## A search of crystals that contain arsenic for a chosen density

This entry searches 9 crystals that contain arsenic for one whose density is 3.7 g/cm³ to within 0.1 g/cm³. Candidates are calculated one after another with WC, using GPAW 26.7.0.

For each candidate, the table gives the mean atomic mass, which is known in advance.

```
candidate              mean atomic mass (u)
ScAlAs2 (P4/mmm)                      55.45
Cd2Ge2AsP3 (C2)                       67.24
ScPdAs (half-Heusler)                 75.43
Ga2BAsP2 (I-4m2)                      47.85
OsAs2 (Pnnm)                         113.36
Mg3AsP (P3m1)                         35.76
GaAlAs2 (P4/mmm)                      61.64
Al2SbAs (P-4m2)                       62.66
YAlAs2 (P4/mmm)                       66.43
```

Within crystals that contain arsenic, previous results suggest that a higher mean atomic mass usually comes with a higher density, so the mean atomic mass serves as a guide.

The calculation for YAlAs2, the first candidate, yields a density of 5.1 g/cm³. As the result is too high, the search moves to a lower mean atomic mass and takes ScAlAs2 (55.45 u), which comes out at 4.8 g/cm³. The value is too high, which points to a lower mean atomic mass. The next choice, Ga2BAsP2 at 47.85 u, yields 4.4 g/cm³. That is too high, so a crystal with a lower mean atomic mass is chosen next: Mg3AsP, whose mean atomic mass is 35.76 u. It gives 2.9 g/cm³. The search ends here without a match. Taken together, the results so far and the rule that guided the search place the mean atomic mass of the wanted crystal between 35.76 u and 47.85 u, yet none of the untried candidates falls in that range. The closest value found was that of Ga2BAsP2, at 4.4 g/cm³.